The aim is to locate the biaxial strain in the (11-20) plane for which the strain normal to the plane of Mg2TeS (P3m1) comes to −1.0 % within 0.2 %, using PBE in Quantum ESPRESSO 7.5. The calculations can only be done at -2.4, -1.2, +1.2 and +2.4 %, not at values in between.

A first calculation at −2.4 % comes out at 2.6 %.
At this point the result is too high. We know that a crystal that is stretched in a plane usually gets thinner across it, so the search moves to −1.2 %, and that run gives 1.2 %.
Following a linear estimate based on the last two runs, the target lies near +0.7 %. The nearest available choice, +1.2 %, gives −1.1 %.
That falls within the tolerance, so no further runs are needed.

Putting the runs together in the order they were made gives the following table.

```
strain (%),normal strain (%)
-2.4,2.6
-1.2,1.2
1.2,-1.1
```